# Worked solution: matching the band gap of HfS2 (CdI2 type) by choice of biaxial strain in the (0001) plane

Problem: at which biaxial strain in the (0001) plane does the band gap of HfS2 (CdI2 type) reach 0.581 eV, within 0.005 eV? I answer this with LDA calculations in Elk 10.4.9. All structures were first relaxed with PBE+D3(BJ), and I used them as they were. The settings available to me are -1.5, -1, -0.5 and 0 %, and nothing in between.

Starting at 0 %, I get 0.675 eV. Starting from the extreme setting gave a value that is too high, so I move inward to −1 %. The result is 0.613 eV. I draw a straight line through the last two results. It meets the target near −1.52 %, so I run at −1.5 %, the closest setting, and get 0.581 eV. This satisfies the tolerance, so no further run is needed.